Using PBE in Quantum ESPRESSO 7.5, we determined the share of As replaced by P required for the static permittivity of AlAs (zinc blende) to equal 10.72 within 0.06. Runs are available at 0, 25, 75 and 100 % and at no other settings.

We began at 25 %, which yielded 11.29. As this exceeds the target and the direction of change was not yet known, we performed a further calculation at 100 %, which yielded 10.41. A linear estimate based on the last two runs places the target near 74 %. We therefore calculated at 75 %, the closest available setting, and obtained 10.69. With this value inside the tolerance, the search was concluded.